The question now is which of 15 crystals that contain lead has a volume per atom of 47.9 Å³, to within 1.0 Å³. I calculate the volume per atom with PBEsol+D3 in GPAW 26.7.0, one candidate at a time. Each candidate comes with a known mean atomic mass, given in this table.

```
candidate                   mean atomic mass (u)
Cd2SnPbP4 (I-4)                               84
CsPbCl3 (cubic perovskite)                    89
CsPbF3 (cubic perovskite)                     79
CsPbI3 (cubic perovskite)                    144
Cs2CdPbCl6 (Fm-3m)                            80
Cs2CdPbH6 (Fm-3m)                             59
Si3Ge2PbC2 (P3m1)                             58
SiGe6Pb (Amm2)                                84
CdPbP2 (I-42d)                                95
Cs2CdPbF6 (Fm-3m)                             70
Cs2CdPbI6 (Fm-3m)                            135
ZnBePb2As4 (I-42m)                            99
MgPbAs2 (P3m1)                                95
Cs2CdPbBr6 (Fm-3m)                           106
CaSn2PbO6 (P4/mmm)                            58
```

For crystals that contain lead, I know from earlier results that the volume per atom mostly rises with the mean atomic mass. Where I need a larger volume per atom, I pick a candidate whose mean atomic mass is higher.

For CsPbF3, the first candidate, I find 21.8 Å³.

The value falls short, so I look for a higher mean atomic mass and pick CsPbI3, at 144 u. Its result is 47.6 Å³.

That meets the target 47.9 Å³ within the tolerance, so the search ends with this crystal.